The aim is to find, among 10 crystals that contain yttrium, one whose density comes to 5.6 g/cm³, within 0.2 g/cm³. I ran PBEsol in VASP for one candidate at a time. I already had the mean atomic mass of each candidate. The list follows.

```
candidate          mean atomic mass (u)
KYMgH6 (P3m1)                        18
RbYF4 (R-3m)                         42
LaYCd4Co4As4 (Pm)                    87
LaYSc2O6 (P-3m1)                     41
YPd2B2C (I4/mmm)                     56
YNbPb2O6 (Amm2)                      69
Y2Sc4InN7 (I4mm)                     41
YSc4GaN6 (P2/m)                      35
RbYBr2Cl2 (R3m)                      68
Y4P2O3 (P-6m2)                       52
```

In my earlier results for crystals that contain yttrium, those with a higher mean atomic mass mostly also have a higher density. I used this to guide the choice, but only within crystals that contain yttrium.

The search began with YPd2B2C, which gave a density of 7.5 g/cm³. To bring the value down, I turned to a crystal with a lower mean atomic mass. That was YSc4GaN6, at 35 u, which gave 5.1 g/cm³. Since the result was too low, the next candidate needed a higher mean atomic mass. I chose Y2Sc4InN7, with 41 u, and got 5.5 g/cm³. The value is close enough to 5.6 g/cm³, so this crystal is the one I wanted, found after three runs.